Selecting among crystals of space group Cmmm by mean nearest-neighbour distance

We look for a crystal with a mean nearest-neighbour distance of 2.37 Å, within 0.03 Å, among 13 crystals of space group Cmmm. Candidates are calculated one at a time with PBEsol, using GPAW 26.7.0. Each candidate's mean atomic mass is already available and is shown in the table below.

| candidate | mean atomic mass (u) |
|---|---|
| HfTiCo4Ge4 | 75 |
| Ta2S5 | 75 |
| CoRu7 | 96 |
| TaMn3Zn4 | 76 |
| InSbTe4 | 124 |
| TiSiO4 | 23 |
| Ba3Ti2SnO9 | 51 |
| Co2NiRuSi8 | 42 |
| SrZnH2F2 | 32 |
| Ca3Zr2HfO9 | 42 |
| Ba3Ti2PbO9 | 57 |
| Fe2CoIr | 91 |
| NbCoO4 | 36 |

Among crystals of space group Cmmm, a higher mean atomic mass has mostly gone together with a larger mean nearest-neighbour distance in earlier results, and the search uses this to choose the next candidate.

1. We start with Co2NiRuSi8, which gives 2.32 Å.
2. This is too low, so the next candidate has a higher mean atomic mass: Ba3Ti2SnO9, whose mean atomic mass is 51 u. It gives 2.15 Å.
3. The result for Ba3Ti2SnO9 moved away from the target, against the rule of thumb, so the mean atomic mass does not settle the matter on its own. The search continues. Since the value is too low, the next choice is HfTiCo4Ge4, with a higher mean atomic mass of 75 u. The result is 2.40 Å.

This is the crystal the search was looking for.